### The volume per atom of TiSiC2 (P3m1) as a function of strain along [1-100] under uniaxial stress

We look for the strain along [1-100] under uniaxial stress at which the volume per atom of TiSiC2 (P3m1) reaches 11.65 Å³, within 0.01 Å³, using r2SCAN in GPAW. We can run at -1, 0, +1 and +2 % only.

First, at 0 %: 11.69 Å³. It is known that stretching a crystal usually gives it more volume. As the current value is too high, the search moves to -1 % and obtains 11.64 Å³. This lies within the tolerance of the target, so the search ends after two runs. By interpolation, the setting for exactly 11.65 Å³ is about -0.80 %.